To find where the lattice parameter b of W3MoS8 (Imm2) equals 24.151 Å within 0.080 Å, we vary the pressure and calculate each setting with rev-vdW-DF2 in Quantum ESPRESSO. We compute this quantity only at 0, 2, 4 and 8 GPa.

A first calculation at 8 GPa gives 23.146 Å. Because pressure usually shortens the lattice parameters and the present value is too low, we choose 2 GPa as the next setting. It gives 24.139 Å. This result lies within the tolerance, and the search ends.